Screening crystals of three elements for a chosen value of band gap

We search 13 crystals of three elements for a band gap of 3.7 eV, within 0.2 eV, calculating one candidate at a time with PBE+D3 in CP2K. Before these calculations, the structures were relaxed with r2SCAN, which is not the method used for the values themselves. The mean atomic mass is already known for every candidate and is listed below:

| candidate | mean atomic mass (u) |
|---|---|
| Ga2HgAs2 (Cmmm) | 98 |
| Cd4H5F3 (P-43m) | 43 |
| Cd2HF3 (Pn-3m) | 47 |
| CdSnAs2 (I-42d) | 95 |
| CsS2O6 (Fd-3m) | 33 |
| Cd3SeS2 (R3) | 80 |
| LaHO2 (P2_1/m) | 43 |
| SiGeO4 (P2_1) | 27 |
| Si3SnO8 (P2) | 28 |
| MgGa2As2 (Cmmm) | 63 |
| Si2GeSn (R3m) | 62 |
| K2SiF6 (Fm-3m) | 24 |
| CsSe2O6 (Fd-3m) | 43 |

Earlier results for crystals of three elements show that those with a higher mean atomic mass mostly have a smaller band gap, and we use this to guide the choice of the next candidate. Beginning with K2SiF6, we find a band gap of 7.7 eV. That is too high, so the next candidate should have a higher mean atomic mass: MgGa2As2, with 63 u, which gives 0.0 eV. Since the result is below the target, we turn to a crystal with a lower mean atomic mass, namely Si3SnO8 (28 u). It gives 3.7 eV. The search is thus finished after three runs, since this crystal is the one we set out to find.